An electron affinity of 3.44 eV, within 0.03 eV, is the target for a search among 10 films that contain tellurium. The calculations use HSE06 in VASP, one candidate after another. Before these calculations, the structures had been relaxed with r2SCAN.

From earlier calculations, the candidates have the following values of band gap:

| candidate | crystal structure | film | band gap (eV) |
|---|---|---|---|
| SnPbTe2(110) | P4/mmm | 9.6 Å | 0.74 |
| Ge2Sb2Te5(010) | Cm | 12.0 Å | 0.82 |
| Mg2Cd3Te5(11-20) | R3m | 9.2 Å | 2.56 |
| Pb4Te2SeS(010) | C2/m | 11.0 Å | 0.67 |
| CdPb4Te5(110) | I4/m | 14.2 Å | 1.23 |
| Sn3TeSeS(11-20) | P3m1 | 4.2 Å | 1.66 |
| HgCdTe2(11-20) | P3m1 | 4.6 Å | 2.60 |
| Cd4Te2SeS(11-20) | R3m | 4.4 Å | 2.81 |
| Hg5TeSe4(100) | I-4m2 | 8.8 Å | 1.19 |
| CdHgTeS(11-20) | P3m1 | 6.6 Å | 2.15 |

Earlier results for films that contain tellurium show that those with a larger band gap mostly have a smaller electron affinity. This guides the choice among the candidates. First comes Pb4Te2SeS(010). Its electron affinity is 4.10 eV. Since the value lies above the target, CdHgTeS(11-20) is chosen next for its larger band gap of 2.15 eV. It yields 3.94 eV. Too high, so the search moves to a larger band gap. The choice is Cd4Te2SeS(11-20), with 2.81 eV, which gives 3.32 eV. Drawing a straight line through the last two results gives a band gap of about 2.68 eV. HgCdTe2(11-20), with 2.60 eV, lies nearest and yields 3.26 eV. The result for HgCdTe2(11-20) moved away from the target, against the rule of thumb, so the band gap is not all that counts. Since the value lies below the target, Mg2Cd3Te5(11-20) is chosen next for its smaller band gap of 2.56 eV. It yields 3.47 eV. The result lies within the tolerance, so this crystal is the one sought. The search took five runs.